A search over sheets that contain molybdenum for a target electron affinity

The search runs over 10 sheets that contain molybdenum. The target electron affinity is 3.38 eV, within 0.10 eV. One candidate at a time gets an optB88-vdW calculation in CP2K.

We start from what earlier calculations give us. That is the mean nearest-neighbour distance of every candidate, listed below.

\begin{tabular}{lrr}
\hline
candidate & form & mean nearest-neighbour distance (Å) \\
\hline
MoO2 & single layer & 2.05 \\
WMoSe4 & 2 layers & 2.56 \\
WMoBr4O4 & single layer & 2.06 \\
MoTe2 & 2 layers & 2.77 \\
WMoS4 & single layer & 2.42 \\
WMoO4 & single layer & 2.03 \\
Mo2SeS3 & 2 layers & 2.45 \\
MoS2 & 3 layers & 2.43 \\
WMoTe4 & single layer & 2.79 \\
MoO3 & single layer & 1.77 \\
\hline
\end{tabular}

Among sheets that contain molybdenum, earlier results link the two properties. A larger mean nearest-neighbour distance mostly comes with a smaller electron affinity. That guides the next choice.

We start with MoO2. The result is 6.28 eV. That is too high. So we want a crystal whose mean nearest-neighbour distance is larger. We take MoTe2, with a mean nearest-neighbour distance of 2.77 Å. It gives 3.40 eV. That is close enough to the target. This crystal is the one, and it took two runs to find.